# Finding the strain along [1-100] under uniaxial stress that gives Al4C3 (R-3m) a chosen minimum direct gap

Using r2SCAN in VASP, we search for the strain along [1-100] under uniaxial stress at which the minimum direct gap of Al4C3 (R-3m) comes to 2.329 eV, allowing a deviation of 0.010 eV. The calculations cover only the settings -4.5, -3, -1.5 and 0 %.

At 0 %, the starting point, the calculation yields 2.386 eV. With the first run at the outermost setting and its value too high, all remaining settings lie on a single side. The calculation therefore continues with −1.5 %, which yields 2.356 eV. A linear estimate from the last two runs places the target near −2.8 %. We run at −3 %, the closest available setting, and obtain 2.305 eV. Between the neighbouring settings −3 % and −1.5 % the result passes the target of 2.329 eV, but neither of them lands within the tolerance. The nearest result belongs to −3 % and equals 2.305 eV. A straight line through both results meets the target at roughly −2.3 %.